# Finding the thickness of a film with (110) faces that gives LiF (rock salt) the wanted ionisation energy

Goal: find the thickness of a film with (110) faces at which the ionisation energy of LiF (rock salt) is 8.650 eV, give or take 0.020 eV. The calculations are done with HSE06@PBE in GPAW. Before these calculations, all structures were relaxed with PBEsol. The available settings are 4.3, 9.9, 15.6 and 21.3 Å, and no others can be run.

The first result, at 21.3 Å, is 8.993 eV. With the first run at one end of the range and its value too high, the remaining choices all lie on one side. Running 9.9 Å gives 8.981 eV. That moved in the right direction, just not far enough. The next run is at 4.3 Å, with a result of 8.659 eV. With that, the result is inside the tolerance and no further runs are needed.